**The pressure required for a chosen mean nearest-neighbour distance in Ge2C (P3m1)**

The problem is to find the pressure at which the mean nearest-neighbour distance of Ge2C (P3m1) reaches 2.0987 Å, within 0.0020 Å. Calculations with MACE-MPA-0 in MACE are used to answer it. The admissible settings for a run are 0, 2, 4 and 6 GPa. No other values can be treated.

The first run, at 0 GPa, gives 2.1195 Å. As the value found so far is too high and pressure usually brings the atoms closer together, the search continues with 4 GPa. The result at this setting is 2.0976 Å. This value is close enough to 2.0987 Å, and the search is complete after two runs.